## Searching over the pressure for a wanted Fermi velocity of AlCo (CsCl type)

The Fermi velocity of AlCo (CsCl type) depends on the pressure. We look for the pressure that gives 2.959 ×10⁵ m/s, within 0.010 ×10⁵ m/s. For this we run PBEsol calculations in GPAW. Only a fixed set of settings is available. These are 0, 3, 6 and 12 GPa.

A first run at 0 GPa gives 2.911 ×10⁵ m/s. The first run was made at an extreme setting. Its result was too low. That leaves only the settings on one side. The next choice is 6 GPa, which gives 3.020 ×10⁵ m/s. Draw a straight line through the last two results. It meets the target near 2.6 GPa. The closest setting we can use is 3 GPa, which gives 2.966 ×10⁵ m/s. This result matches 2.959 ×10⁵ m/s within the tolerance. So the search is complete.